# Solution: picking one of the crystals that contain lead with a set mean nearest-neighbour distance

Question: which of the 12 crystals that contain lead reaches a mean nearest-neighbour distance of 2.02 Å, within 0.03 Å? It is answered by calculating one candidate at a time with PBEsol in Quantum ESPRESSO. Already available for every candidate is its mean atomic mass:

| candidate | structure | mean atomic mass (u) |
|---|---|---|
| ZrTiSnPb3O9 | Pm | 68 |
| K2SnPbF6 | P4/mmm | 52 |
| Sc3PbSe4 | Pm-3m | 82 |
| GePbAs2 | Fdd2 | 107 |
| ZrTiPb2O6 | Pmm2 | 65 |
| TiPb3O5 | I4/mcm | 83 |
| SnPb | R-3m | 163 |
| ZnHg2PbSe4 | R3m | 124 |
| PbZrO3 | Cmcm | 69 |
| Zn2PbO4 | Cmmm | 57 |
| HfAl2PbO6 | I-42m | 54 |
| TiPbSe3 | P4mm | 98 |

Among crystals that contain lead, a higher mean atomic mass has mostly gone with a larger mean nearest-neighbour distance in earlier results, so the search uses this as a guide.

Candidate one, TiPbSe3, has a mean nearest-neighbour distance of 2.51 Å.

To bring the value down, Zn2PbO4 is taken next, since its mean atomic mass is lower (57 u). The result is 1.97 Å.

The straight line through the last two points meets the target at a mean atomic mass near 61 u. The candidate closest to this is ZrTiPb2O6 (65 u): 2.03 Å.

Here the crystal meets the target of 2.02 Å, and no further candidates need checking.